This search sought the strain along [0001] under uniaxial stress giving Mo2SeS3 (P3m1) a density of 5.665 g/cm³, within 0.008 g/cm³. All runs used PET-MAD-S 1.6+D3(BJ) with UPET. Runs were possible only at -3, -2, -1 and 0 %.

The first run, at 0 %, gave 5.504 g/cm³.

The value so far was too low. Since stretching a crystal usually lowers its density, the next run used −2 %, which gave 5.607 g/cm³.

From a straight line through the last two points, the target lay at about −3.1 %. A run at the nearest available setting, −3 %, returned 5.660 g/cm³.

That met the target of 5.665 g/cm³ within the tolerance, which closed the search.